Number of layers and the minimum direct gap of HfSeS (P3m1)

Using PySCF with LDA, runs for HfSeS (P3m1) at different values of number of layers are made until the minimum direct gap comes within 0.01 eV of 1.40 eV. Before these calculations, all crystal structures had been relaxed with PBE+D3(BJ). Only 1, 2, 3 and 4 layers are available as settings for the runs.

A first run is made at 3 layers and gives 1.31 eV. This falls short of the target, but a single result does not fix the direction, so the second calculation is placed at 4 layers. It comes out at 1.30 eV.

That step went the wrong way, so the next run is on the other side, at 1 layer. It gives 1.42 eV. Between 1 layer and 3 layers the value must cross the target. A run at 2 layers, in that interval, gives 1.40 eV. This meets the tolerance. Search finished.